Here we search for an ionisation energy of 5.75 eV, within 0.09 eV, among 12 sheets that contain bismuth. Candidates are calculated one at a time with r2SCAN in GPAW 26.7.0. The atomic positions and cell shapes were relaxed with PBEsol first. Earlier calculations give the band gap of each candidate, listed in the table below.

```
candidate	band gap (eV)
LiBiCl4	3.3
BiClO	3.2
CdBi2S4	1.5
SrBi2Te4	1.5
Bi2Se3	1.2
NaBiCl4	3.2
ZnBi2S4	1.6
MnBi2S4	1.3
BiSbTe3	1.1
GeBi2Te4	1.3
BiBrO	2.9
KBiCl4	3.1
```

Earlier results tell us something useful here: among sheets that contain bismuth, the ionisation energy is mostly higher when the band gap is larger. The choice of candidates follows this trend.

Starting with CdBi2S4, we get an ionisation energy of 6.41 eV.

The result is above the target. We therefore pick a crystal with a smaller band gap, BiSbTe3 (1.1 eV), and get 5.26 eV.

The value is too low, so we choose MnBi2S4, which has a larger band gap of 1.3 eV. The calculation gives 5.77 eV.

This is within the tolerance, so this crystal is the one we were looking for.